The question for this entry: which of 14 crystals that contain aluminium has a band gap of 4.164 eV, within 0.100 eV? We calculate the band gap with LDA in GPAW 26.7.0, one candidate at a time. The atomic positions and cell shapes used here were obtained earlier with r2SCAN.

The candidates and their known mean atomic mass are listed in the table below.

| candidate | structure | mean atomic mass (u) |
|---|---|---|
| Al5As2P3 | C2 | 37.8 |
| GaAlN2 | Pca2_1 | 31.2 |
| LuAlGa2S6 | R3 | 53.4 |
| NbAl3Mo4 | P4/mmm | 69.7 |
| ScAl3N4 | Pm | 22.7 |
| Ta2AlCu | Pmmm | 113.1 |
| VMnAlB2 | C2/m | 30.9 |
| GaAlAs2 | P-4m2 | 61.6 |
| AlGa5SbAs5 | P2 | 72.7 |
| LaLuScAlO6 | R3 | 48.2 |
| AlBN2 | P3m1 | 16.5 |
| AlCuAg2 | C2/c | 76.6 |
| Al4B4SbAsP6 | Imm2 | 33.4 |
| AlAsS4 | I-4 | 38.4 |

Earlier results for crystals that contain aluminium show that those with a higher mean atomic mass mostly have a smaller band gap. We use this to guide the choice among the candidates.

1. The first candidate is GaAlAs2. Its band gap comes out as 0.921 eV.
2. Since we fell short, we look for a lower mean atomic mass. AlBN2, at 16.5 u, gives 4.154 eV.

That meets the target of 4.164 eV within the tolerance, and the search stops here.